## NbSnO4 (Cmmm): finding the pressure that gives a wanted lattice parameter c

At what pressure does the lattice parameter c of NbSnO4 (Cmmm) reach 3.093 Å, within 0.003 Å? Calculations with SevenNet-0 in SevenNet were used to find out. Bear in mind that we can only look at 0, 3, 6 and 9 GPa, since those are the settings for which runs can be done here.

The first run, at 6 GPa, gives 3.110 Å. The value so far is too high. Since pressure usually shortens the lattice parameters, the next setting to try is 9 GPa, which gives 3.094 Å. This is within the tolerance of the target, so the search stops here after two runs.